Which share of I replaced by Br brings the electron affinity of MgI2 (single layer) to 2.24 eV within 0.01 eV? PBEsol runs in SIESTA decide it. Settings other than 0, 37.5, 62.5, 87.5 and 100 % cannot be run.

At 0 % the result is 2.74 eV. Since the first run already sat at an end of the range and came out too high, the search can only move the other way. 37.5 % gives 2.70 eV. Not yet there, so further on to 62.5 %: 2.42 eV. The last two points, joined by a straight line, give about 79 %. Closest available is 87.5 %, giving 2.24 eV. The target of 2.24 eV is met within tolerance, so the search stops here.